# Screening crystals that contain iodine by effective hole mass

We look for a crystal with an effective hole mass of 0.77 mₑ, within 0.03 mₑ. There are 14 crystals that contain iodine to choose from. Each candidate is calculated on its own, with PBE in FLEUR. Before these calculations, the structures were relaxed with a different method, PBEsol.

Earlier calculations provide one more number per candidate, the minimum direct gap. See the table.

```
candidate  structure  minimum direct gap (eV)
RbLuAsI          R3m                      2.1
TlSbI4          Cmmm                      0.7
Ag6ICl5         Cmmm                      2.4
CaIF          P4/nmm                      4.2
Cs3I2Br       I4/mmm                      4.0
LiI         wurtzite                      4.5
Tl2IBr        P4/mmm                      1.6
TlBiI4          Cmmm                      1.0
FePI          Pmn2_1                      0.7
NaI        rock salt                      3.7
CsRbI2         P-3m1                      3.9
Li2CuI3        P-3m1                      1.9
MgZnPI          P3m1                      0.9
Cs2NaI3        P-3m1                      3.7
```

Which candidate comes next? For crystals that contain iodine, earlier results help. A larger minimum direct gap there mostly means a larger effective hole mass.

Candidate 1 is Tl2IBr. We get an effective hole mass of 0.30 mₑ. Too low. We move to a larger minimum direct gap and choose NaI, whose minimum direct gap is 3.7 eV. The result is 0.76 mₑ. So this crystal is the one we wanted. We stop.